Reaching a chosen strain normal to the plane in Nb (bcc) by adjusting biaxial strain in the (001) plane

The question here concerns Nb (bcc): what biaxial strain in the (001) plane brings its strain normal to the plane to 1.9 %, give or take 0.4 %? Calculations with r2SCAN, carried out in GPAW 26.7.0, provide the answer. The calculations, however, can only be carried out at -3, -1.5, +1.5 and +3 %, and at no other settings.

Starting at -3 %, we obtain 3.4 %.

The result up to this point is too high. It is known that a crystal that is stretched in a plane usually gets thinner across it, so the setting has to be shifted accordingly, and with -1.5 % the calculation gives 1.7 %. This meets the target: at -1.5 % the result is 1.7 %, reached after two runs in all.